Thickness of a film with (100) faces and the band gap of GeO2 (P4_2/mnm)

For GeO2 (P4_2/mnm), which thickness of a film with (100) faces gives a band gap of 2.5 eV within 0.1 eV? Calculations with PBE in CP2K decide. The geometries used here come from a relaxation with PBEsol. Runs can be made only at 4.4, 6.6, 8.8 and 11.1 Å.

First result, at 11.1 Å, is 1.9 eV. The starting setting was at one end of the range, and it fell short. Hence only settings on the opposite side are left, and 6.6 Å is tried next, giving 2.2 eV.

The step helped but fell short. Going further, to 4.4 Å, gives 2.5 eV. This is within the tolerance, and the search ends.